**Si5Ge (P3m1): determination of the pressure that yields a target lattice parameter c**

The target is a lattice parameter c of 9.43 Å for Si5Ge (P3m1), with an accepted deviation of 0.01 Å. The required pressure is found from a series of PET-OMAD-S calculations in UPET 0.3.1. Only the settings 0, 1, 2 and 3 GPa are available for runs.

Starting at 0 GPa, the first result is 9.47 Å.

The value obtained so far is too high. Since pressure usually shortens the lattice parameters, the next run is made with 1 GPa, which gives 9.43 Å.

This is within the tolerance around the target of 9.43 Å, and the search is ended after two runs.